The task is to find the strain along [001] under uniaxial stress that brings the mean nearest-neighbour distance of TaNb3Bi2As2 (Pmm2) to 2.7014 Å, within 0.0006 Å. Each run is a calculation with PBEsol in VASP 6.6.1. Only the settings 0, +1.5, +3 and +4.5 % are available for the calculations.

At 0 %, the calculation gives 2.6897 Å. Physics helps here: stretching a crystal usually moves its atoms apart. The current value is too low. So we move to +3 %. Its result is 2.6970 Å. The linear estimate is +4.8 %. Of the available settings, +4.5 % is nearest. It yields 2.7010 Å. The tolerance is met. The search took three runs.

Here are all the runs in a single table. The rows follow the sequence of the work.

```
strain (%)  mean nearest-neighbour distance (Å)
0                                        2.6897
3                                        2.6970
4.5                                      2.7010
```